**Target bulk modulus within a set of crystals of three elements**

Using PBEsol in the unnamed plane-wave code, we calculate the bulk modulus of 9 crystals of three elements one by one until one reaches 65.74 GPa within 6.00 GPa.

Known volume per atom of the candidates, from earlier calculations:

```
candidate     structure  volume per atom (Å³)
In2CdS4          spinel                  22.8
TiAlAg2            Cmcm                  16.2
TiTaGe            P-62m                  16.0
Al4RhRu3          Im-3m                  13.2
Ga3AlAs4          Pm-3m                  18.5
MgCuBi     half-Heusler                  21.2
LiCdBi           P4/nmm                  22.8
InCuO2             R-3m                  13.6
NbV5C3             P31m                  11.2
```

For crystals of three elements, earlier results link a larger volume per atom mostly to a lower bulk modulus. The next candidate is chosen accordingly. The first calculation, for TiTaGe, gives 182.35 GPa. This is too high, so next is a crystal with a larger volume per atom: LiCdBi, with 22.8 Å³. It gives 40.74 GPa. A linear estimate from the last two results places the target near a volume per atom of 21.6 Å³. The closest remaining candidate is MgCuBi, at 21.2 Å³, which gives 64.79 GPa. This crystal is therefore the one looked for. Search complete after three runs.